# A screen of crystals of four elements for a chosen minimum direct gap

The question was which of 13 crystals of four elements had a minimum direct gap of 2.7 eV, within 0.1 eV. We calculated the minimum direct gap one candidate at a time, with PBE in ABINIT.

Earlier work had computed the volume per atom for all candidates. The values follow.

```
candidate   structure  volume per atom (Å³)
AlGaSbAs         P3m1                26.777
Zr2SiGeO8        Cmm2                10.883
KLi2AuO2         I4mm                14.919
Mg2HfTiO6       Fm-3m                12.341
Ga3InAs3P        Pmm2                24.407
CaTi2PbO6      P4/mmm                12.076
Li2TiMoO6          R3                10.341
AlGaIn2O6       P-6m2                11.603
Y2GaInO6        P-6m2                13.653
HfSnPb2O6       Fm-3m                14.143
Cs2SnPbBr6     P4/mmm                42.363
KNbSO2           P4mm                18.980
Mg2Se3C2O3         C2                20.621
```

Among crystals of four elements, a larger volume per atom had mostly gone with a smaller minimum direct gap in earlier results. We used this to choose. Ga3InAs3P was calculated first. The minimum direct gap was 0.2 eV. This was too low. We picked Li2TiMoO6, with a smaller volume per atom of 10.341 Å³. The result was 2.8 eV. This was the one. It met the target of 2.7 eV, and the search ended after two runs.